The question addressed is which strain along [1-100] under uniaxial stress brings the mean nearest-neighbour distance of Ti2AlCuO6 (R3) to 1.9047 Å, within 0.0007 Å. Answers are obtained from PBE calculations carried out in the unnamed code. Within this study, a crystal can be evaluated at -3, -2, -1 and 0 % only.

A first calculation is made at 0 % and returns 1.9091 Å.

So far the value is too high. It is known that stretching a crystal usually moves its atoms apart. The search therefore moves to -1 %, and the result is 1.9049 Å.

This is within the tolerance around the target, and no further runs are needed. The search required two runs in total.